Finding the biaxial strain in the (001) plane that gives Y2C3N6 (C2/m) a target band gap

For Y2C3N6 (C2/m), we search for the biaxial strain in the (001) plane that gives a band gap of 2.143 eV within 0.010 eV, using PBEsol in Quantum ESPRESSO. The data set contains runs at -4.5, -3, -1.5 and 0 % only.

Starting at 0 %, the calculation gives 2.366 eV.

A value that is too high at the outermost setting leaves only one direction open. The search therefore tries -1.5 % next and obtains 2.302 eV.

Drawing a straight line through the last two results, we expect the target at about -5.2 %. The run at -4.5 %, the nearest option, yields 2.138 eV.

With this result inside the tolerance, the search is complete.